Finding the biaxial strain in the (010) plane that gives AlGa2InO6 (Cm) a chosen band gap

The target is a band gap of 1.82 eV for AlGa2InO6 (Cm), within 0.02 eV, and the variable to adjust is the biaxial strain in the (010) plane. Each run was a calculation with PBEsol in VASP 6.6.1. It should be said that runs could only be carried out at -1.5, -0.75, 0, +0.75 and +1.5 %, and no intermediate settings were considered.

Starting at +1.5 % gives a value of 1.72 eV. The first run used the setting at one end of the available range, and the value it gave was too low. This meant that only the settings on one side of it were left to try, so the next run used 0 %, which gave 1.91 eV.

A linear estimate from the last two runs puts the target at roughly +0.71 %, so the next run was at +0.75 %, the closest setting available. It gives 1.81 eV. As this falls within the tolerance, no further runs were needed.